# Adjusting biaxial strain in the (001) plane to reach a target density in AlGa5AsP5 (Cm)

The aim is to find the biaxial strain in the (001) plane at which the density of AlGa5AsP5 (Cm) reaches 4.189 g/cm³, within 0.005 g/cm³, using LDA calculations in VASP 6.6.1. For now, the runs are limited to the settings -1, -0.5, 0, +0.5 and +1 %.

Starting at +0.5 %, the calculation gives 4.107 g/cm³. So far the result is too low. It is known that stretching a crystal usually lowers its density. Following this, the search moves to 0 % and obtains 4.133 g/cm³.

From the last two runs, a straight line puts the target at about -1.08 %. Closest to that is -1 %, with a result of 4.187 g/cm³. This lies within the tolerance, so the search ends here.